# Screening crystals that contain lead for a target volume per atom

Which of 15 crystals that contain lead has a volume per atom of 18.806 Å³, within 0.600 Å³? Calculations in the unnamed code with PBEsol answer this, one candidate after another. For every candidate, the mean atomic mass is known beforehand. The following table gives it.

| candidate | mean atomic mass (u) |
|---|---|
| Ba2Hf3PbO9 (P4/mmm) | 77 |
| GePbAs2 (I-42d) | 107 |
| ZrSnPb2O6 (Amm2) | 72 |
| CdSnPbH2 (P3m1) | 88 |
| CsPbBr3 (Pnma) | 116 |
| CdPb3S4 (Pm-3m) | 108 |
| GePbCO (P3m1) | 77 |
| Si7Pb3 (R3m) | 82 |
| Na9Pb4 (Cmcm) | 80 |
| Ti12TlSnPb2 (P-6m2) | 82 |
| ZrTi2Pb3O9 (P4mm) | 64 |
| CaPbCl4 (R-3m) | 65 |
| Ga9Pb (C2) | 83 |
| Ge2SnPb (Pmm2) | 118 |
| AuPb4 (Ccce) | 205 |

Earlier results for crystals that contain lead show a pattern. Those with a higher mean atomic mass mostly have a larger volume per atom. This guides our choice among them. First, GePbCO is calculated. Its volume per atom is 16.296 Å³. This is below the target. A higher mean atomic mass should help. CdSnPbH2 has a mean atomic mass of 88 u, and its result is 18.642 Å³. This crystal meets the target within the tolerance. No further candidates are needed.